Our goal is a crystal with a change in volume per atom of -0.6 %, allowing 0.1 % either way. There are 11 point defects in crystals that contain platinum to choose from, and each calculation, done with PBE+D3(BJ) in VASP, covers one of them.

The table below lists the distance to the site's neighbours of each candidate, known from earlier calculations.

```
candidate   crystal structure                                           defect  mean distance to neighbours (Å)
Pt3Se4S2                 C2/m                       Bi-doped, cell of 27 atoms                            2.713
HfPtSnSe6                P3m1                       Ti-doped, cell of 36 atoms                            2.581
PtTe2               CdI2 type                                         16.7% Sb                            2.692
TiPtSe4                 P-3m1                       Sb-doped, cell of 24 atoms                            2.738
PtSe2               CdI2 type                        S-doped, cell of 27 atoms                            2.422
PtSnSe2S2                  Pm                       Br-doped, cell of 24 atoms                            2.858
Pt5Se8S2                P-3m1                                         12.5% Sb                            2.631
PtSeS                   P-3m1                        V-doped, cell of 24 atoms                            2.461
PtSn2Se4S2                 Cm                       Cl-doped, cell of 27 atoms                            2.675
Pt3SnSe2S6               P3m1                        I-doped, cell of 36 atoms                            2.684
HfPtTeSe3                P3m1  8.33% P, −1% biaxial strain in the (0001) plane                            2.385
```

For point defects in crystals that contain platinum, earlier results show the distance to the site's neighbours and the change in volume per atom mostly rising together, so a larger distance to the site's neighbours suggests a larger change in volume per atom. That guides our choice.

Starting with Cl-doped PtSn2Se4S2, we get -0.1 %.

Too high a result points to a smaller distance to the site's neighbours, and Pt5Se8S2 with 12.5% Sb, at 2.631 Å, is calculated next, yielding 1.5 %.

This time the rule of thumb failed: Pt5Se8S2 with 12.5% Sb took us further from the target. The distance to the site's neighbours alone does not decide the outcome. Since the result exceeds the target, the next candidate has a smaller distance to the site's neighbours. This is S-doped PtSe2 (2.422 Å), which gives -0.6 %.

This crystal fits the target, and the search is done.